**Searching crystals that contain bismuth for a target formation energy**

Among 11 crystals that contain bismuth, we look for a formation energy of −2.187 eV/atom, within 0.090 eV/atom. One candidate at a time, TPSS calculations in VASP 6.6.1 give the formation energy.

The following table gives the mean nearest-neighbour distance of the candidates, taken from earlier calculations.

<table>
<tr><th>candidate</th><th>structure</th><th>mean nearest-neighbour distance (Å)</th></tr>
<tr><td>BiSb</td><td>R3m</td><td>3.021</td></tr>
<tr><td>CsRbAgBiCl6</td><td>F-43m</td><td>2.948</td></tr>
<tr><td>KBi2</td><td>cubic Laves</td><td>3.579</td></tr>
<tr><td>LiBi</td><td>NiAs type</td><td>2.795</td></tr>
<tr><td>Ba2TaBiO6</td><td>Fm-3m</td><td>2.242</td></tr>
<tr><td>Al2In2BiAs3</td><td>Pm</td><td>2.551</td></tr>
<tr><td>Bi2Sb2Te5Se</td><td>Pm</td><td>3.016</td></tr>
<tr><td>AlBiO3</td><td>R3m</td><td>1.957</td></tr>
<tr><td>BiSb</td><td>NiAs type</td><td>3.199</td></tr>
<tr><td>LiBi</td><td>P4/mmm</td><td>3.149</td></tr>
<tr><td>TiRuBi2O6</td><td>C2/m</td><td>2.047</td></tr>
</table>

Among crystals that contain bismuth, a larger mean nearest-neighbour distance mostly goes with a higher formation energy, according to earlier results. This guides which candidate we try. We start with CsRbAgBiCl6, which gives −1.350 eV/atom. Since the value is too high, we try Al2In2BiAs3, which has a smaller mean nearest-neighbour distance (2.551 Å). It gives −0.187 eV/atom. The result for Al2In2BiAs3 moves away from the target, against the rule of thumb, so the mean nearest-neighbour distance does not decide everything. We need a lower result, so we take TiRuBi2O6, with a smaller mean nearest-neighbour distance of 2.047 Å. The calculation gives −1.481 eV/atom. The result is too high. Next comes AlBiO3, whose mean nearest-neighbour distance is smaller at 1.957 Å, and it yields −2.195 eV/atom. The search therefore ends with this crystal as the one we are looking for.